Using LDA in CP2K, we calculate the density of 10 crystals of space group P6_3/mmc that contain carbon one by one until one reaches 4.5 g/cm³ within 0.1 g/cm³.

The table lists the mean atomic mass of each candidate, which is already known.

<table>
<tr><th>candidate</th><th>mean atomic mass (u)</th></tr>
<tr><td>Zr2InC</td><td>77.3</td></tr>
<tr><td>MoC</td><td>54.0</td></tr>
<tr><td>Ti2AlC</td><td>33.7</td></tr>
<tr><td>Al2GeC</td><td>34.7</td></tr>
<tr><td>Ti2InC</td><td>55.6</td></tr>
<tr><td>SiC</td><td>20.0</td></tr>
<tr><td>Zr2Al3C4</td><td>34.6</td></tr>
<tr><td>V2GeC</td><td>46.6</td></tr>
<tr><td>AlMo3C2</td><td>56.5</td></tr>
<tr><td>Zr2AlC</td><td>55.4</td></tr>
</table>

The choice follows a trend in earlier results for crystals of space group P6_3/mmc that contain carbon: a higher mean atomic mass usually comes with a higher density. Zr2AlC comes first and gives 5.5 g/cm³. Since the value lies above the target, we choose a lower mean atomic mass and calculate V2GeC (46.6 u), which gives 6.9 g/cm³. Against expectation from the mean atomic mass, the value for V2GeC lies further from the target. We carry on with the search. Since the value lies above the target, we choose a lower mean atomic mass and calculate Ti2AlC (33.7 u), which gives 4.2 g/cm³. From a linear estimate, the target lies at a mean atomic mass of about 35.1 u. Among the candidates left, Al2GeC is closest with 34.7 u, giving 4.5 g/cm³. This crystal is the one the search looks for, so it ends here.